The task is to find, among 11 films with (100) faces, one with an ionisation energy of 6.417 eV, within 0.090 eV. Candidates are calculated one after another with LDA in the unnamed plane-wave code. Earlier calculations provide the band gap of all candidates, listed here.

| candidate | crystal structure | film | band gap (eV) |
|---|---|---|---|
| Te5Se(100) | C2 | 11.8 Å | 0.569 |
| SiGeN2O(100) | P2_1 | 14.3 Å | 3.127 |
| ZrSi3O8(100) | Cmmm | 8.9 Å | 1.952 |
| Si2Ge3C(100) | Imm2 | 3.6 Å | 0.813 |
| Al2GaInN4(100) | I-4 | 4.5 Å | 0.768 |
| YBiTeO2(100) | I4mm | 3.9 Å | 1.593 |
| Bi2SeO2(100) | I4/mmm | 3.9 Å | 1.480 |
| ZrTi3O8(100) | Cmmm | 9.7 Å | 1.561 |
| CeO2(100) | I4_1/amd | 4.2 Å | 1.711 |
| BaBiClO2(100) | Cmcm | 5.8 Å | 2.498 |
| Sr2ZrTiO6(100) | I4/m | 8.3 Å | 3.019 |

The choice is guided by earlier results for films with (100) faces, in which a larger band gap mostly goes with a higher ionisation energy. First, Bi2SeO2(100) is calculated, with a result of 5.159 eV. Because the last result is too low, the next choice is BaBiClO2(100), a crystal with a larger band gap (2.498 eV). It gives 6.454 eV. This crystal therefore meets the target of 6.417 eV, and the search is complete.